### Searching among crystals of space group Pm for a particular maximum zone-centre phonon frequency without LO shift

My aim was a crystal with a maximum zone-centre phonon frequency without LO shift of 857.52 cm⁻¹, within 20.00 cm⁻¹, chosen from 9 crystals of space group Pm. I calculated each candidate's maximum zone-centre phonon frequency without LO shift in turn with PET-OMAD-S in UPET 0.3.1. I started from the known mean atomic mass of each candidate:

```
candidate    mean atomic mass (u)
Ta2Nb2Si3Ge                 88.07
Al3In3Sb5P                  88.77
Ga7BAs8                     68.64
HfTi2VSi8                   45.82
Mg6Te3Se2S                  59.89
Mg2Zn2TeSe3                 67.99
YAlIn2N4                    50.19
MoSnO5                      42.09
Ge3Sn3N8                    49.01
```

In earlier results for crystals of space group Pm, a higher mean atomic mass is mostly paired with a lower maximum zone-centre phonon frequency without LO shift. I used that pattern to decide which candidate to try.

I started with Mg2Zn2TeSe3, which gives 299.40 cm⁻¹.

Falling short of the target, I turned to a crystal with a lower mean atomic mass, MoSnO5 at 42.09 u. It gives 857.29 cm⁻¹.

That meets the target of 857.52 cm⁻¹, so this crystal is the one.